At which biaxial strain in the (001) plane does the Drude plasma energy of Nb (bcc) come to 9.35 eV, within 0.01 eV? This was determined from PBEsol calculations in the unnamed code. Only the settings 0, +0.8, +1.6 and +2.4 % are accessible in the present set of runs.

The first run, at +1.6 %, gives 9.26 eV. To establish a direction after this too-low value, we calculated at +2.4 %, obtaining 9.14 eV.

From a straight line through the two most recent points, the target lies at roughly +1.00 %. At +0.8 %, the closest setting available, we obtain 9.35 eV. This lies within the tolerance, and the search for 9.35 eV ended after three runs.